The task: find, among 12 crystals of four elements, a crystal whose minimum direct gap equals 1.47 eV to within 0.10 eV. r2SCAN calculations in VASP handle one candidate at a time. Earlier calculations supply the volume per atom for all candidates. We list them in the table below.

\begin{tabular}{lr}
\hline
candidate & volume per atom (Å³) \\
\hline
TiTeH2O6 (R-3) & 8.4 \\
AgAu3Bi4O8 (Imm2) & 18.0 \\
LuScIn2N4 (Cm) & 12.6 \\
ZnCd2SeS2 (I-4m2) & 24.4 \\
Sr2ZrHfO6 (P2\_1/c) & 13.7 \\
Zn2Ga3InO8 (R-3m) & 11.0 \\
Ti2SnPb3O9 (Cmmm) & 12.7 \\
Ge3Sn2Te4Se (R3m) & 29.0 \\
Zn3Cd3Te4S2 (Pm) & 28.4 \\
LaLuAl2O6 (R32) & 10.4 \\
MgCd2SeS2 (Imm2) & 25.6 \\
Zn2CdSeS2 (I-4m2) & 22.5 \\
\hline
\end{tabular}

Earlier results for crystals of four elements show that those with a larger volume per atom mostly have a smaller minimum direct gap. We use this to guide the choice. The search begins with Zn3Cd3Te4S2 and obtains 0.64 eV. We need a smaller volume per atom and take Zn2CdSeS2, with 22.5 Å³. It returns 1.82 eV. A straight line through the last two results places the target at a volume per atom of about 24.2 Å³. Among the remaining candidates, ZnCd2SeS2 comes nearest, with 24.4 Å³, and gives 1.49 eV. With this the target 1.47 eV is reached, and this crystal is our answer. The search uses three runs.